We want to find the strain along [110] under uniaxial stress at which the volume per atom of Ba2ZnWO6 (Fm-3m) reaches 13.206 Å³, within 0.010 Å³. To answer this, we run PET-MAD-S 1.6+D3(BJ) calculations in UPET 0.3.1. Only the following settings can be computed: -2.4, -1.2, 0, +1.2 and +2.4 %.

Our starting point is −2.4 %. There the result is 13.141 Å³.

The result is too low. Physics helps with the next choice here: stretching a crystal usually gives it more volume. Following this, we move to 0 %, which gives 13.271 Å³.

If we draw a straight line through the last two results, it meets the target near −1.2 %. We therefore run at −1.2 %, the closest available setting, and obtain 13.202 Å³.

Since this falls within the tolerance, the search ends after three runs.